Searching crystals that contain hafnium for a given formation energy

Among 9 crystals that contain hafnium, we look for one with a formation energy of −1.802 eV/atom, within 0.090 eV/atom, calculating each candidate separately with LDA in SIESTA 5.4.2. Below, the mean nearest-neighbour distance of each candidate is given as found in earlier calculations.

```
candidate,mean nearest-neighbour distance (Å)
Sc2HfNbAg4 (Pmm2),2.845
HfCoB (P-62m),2.284
ZrHfCd2O6 (R3),2.068
HfNb7N8 (P2/m),2.159
HfWO4 (Cmmm),2.008
HfAlIrRu (F-43m),2.675
Hf3InN4 (Pm-3m),2.264
HfCl (R-3m),2.565
HfSiO4 (I4_1md),1.797
```

Among crystals that contain hafnium, a larger mean nearest-neighbour distance mostly goes with a higher formation energy, according to earlier results. The search uses this to choose the next candidate.

We start with HfSiO4, which gives −3.379 eV/atom.

Too low. A larger mean nearest-neighbour distance should help, so HfCoB (2.284 Å) comes next and yields −0.796 eV/atom.

A linear estimate from the last two results places the target near a mean nearest-neighbour distance of 2.094 Å. The closest remaining candidate is ZrHfCd2O6 (2.068 Å), which yields −2.976 eV/atom.

A linear estimate based on the last two results points to a mean nearest-neighbour distance of about 2.184 Å, and HfNb7N8, the nearest remaining candidate at 2.159 Å, yields −1.752 eV/atom.

This crystal meets the target within the tolerance, which ends the search after four runs.